### Target change in volume per atom of YCuSO (Pmm2) and the corresponding pressure

The aim is to establish, by PBEsol calculations in ABINIT, the pressure at which the change in volume per atom of YCuSO (Pmm2) equals -8.49 % to within 0.50 %. Runs are limited to 5, 10, 15 and 20 GPa, and no intermediate settings are available.

The initial run was made at 20 GPa and gave -14.07 %.
Because the first setting was at the edge of the range and its value was too low, the remaining settings all lie in one direction. 10 GPa follows and returns -8.35 %.
That is within tolerance. The required setting is 10 GPa, giving -8.35 % against a target of -8.49 %, found in two runs.